The aim is to find which of 13 crystals of three elements has a density of 7.6 g/cm³, within 0.2 g/cm³. The density is calculated for one candidate at a time, with PBE in the unnamed code.

The mean atomic mass of each candidate is already known and listed below.

```
candidate  structure  mean atomic mass (u)
PtBH4          F-43m                 34.99
Hf2SnTe2      I4/mmm                146.18
Zn3CdF4        Pm-3m                 48.07
LuCuSe2         R-3m                 99.11
CsTlAs        P4/nmm                137.40
CsTaSb2     P6_3/mmc                139.34
ZrSb2S4       I4/mmm                 66.14
Cd4Se3S        P-43m                 89.83
Bi2Te2O3        Cmm2                103.02
Nb2B3C        P4/mmm                 38.38
KGeO            P6mm                 42.58
KHfS2          P-6m2                 70.43
Al5InAs6        P3m1                 58.27
```

Among crystals of three elements, a higher mean atomic mass mostly goes with a higher density, as earlier results show. The search uses this to choose the next candidate.

The search starts with Zn3CdF4, which gives 5.3 g/cm³. Since the result is too low, LuCuSe2 is chosen next for its higher mean atomic mass of 99.11 u. It yields 7.8 g/cm³. This value is within the tolerance. The search thus ends after two runs with this crystal.